On the share of Co replaced by Zn required for a specified band gap in CoBr2 (single layer)

This section seeks the share of Co replaced by Zn for which CoBr2 (single layer) attains a band gap of 1.51 eV, allowing a deviation of 0.01 eV. The band gap is calculated with r2SCAN using VASP 6.6.1. Runs were possible at 0, 25, 50, 75 and 100 % only, and the discussion below is confined to these settings.

The search begins at 100 %, where the result is 4.07 eV.

The value obtained at the extreme setting used first is too high. This leaves only the settings on one side to be examined, beginning with 50 %, for which the calculation gives 1.55 eV.

Although the change went the right way, it fell short of the target, so the setting is advanced to 0 %. The result there is 1.51 eV.

This is sufficiently close to the target value of 1.51 eV, and the search ends here.